There are 11 crystals of space group Fmmm to choose from, and the goal is a formation energy of -0.311 eV/atom within 0.030 eV/atom. Candidates are calculated in turn with r2SCAN in the unnamed code. Earlier calculations already provide the mean nearest-neighbour distance of all candidates:

```
candidate     mean nearest-neighbour distance (Å)
Cr2Pd3Pt3                                   2.748
Al2Ni3Pt3                                   2.605
TiTa2Al9                                    2.699
NbMoSi                                      2.570
NiCu3O4                                     1.886
In3Ru2Pb                                    2.762
TaW2Si6                                     2.619
Fe2Co3Pt3                                   2.624
ZrTaSi                                      2.675
TaW6                                        2.737
Al6NiRh3IrRu                                2.541
```

In earlier results for crystals of space group Fmmm, the mean nearest-neighbour distance and the formation energy mostly rise together. A larger mean nearest-neighbour distance therefore points to a higher formation energy, and that guides the choice.

Starting with Fe2Co3Pt3, the calculated formation energy is -0.218 eV/atom.

The result is above the target, so I moved to a crystal with a smaller mean nearest-neighbour distance, namely Al6NiRh3IrRu at 2.541 Å. It gives -1.013 eV/atom.

Drawing a straight line through the last two results gives a mean nearest-neighbour distance of roughly 2.614 Å. The closest remaining match is TaW2Si6 at 2.619 Å, with a result of -0.329 eV/atom.

That result is within the tolerance of the target, so this is the crystal the search was after.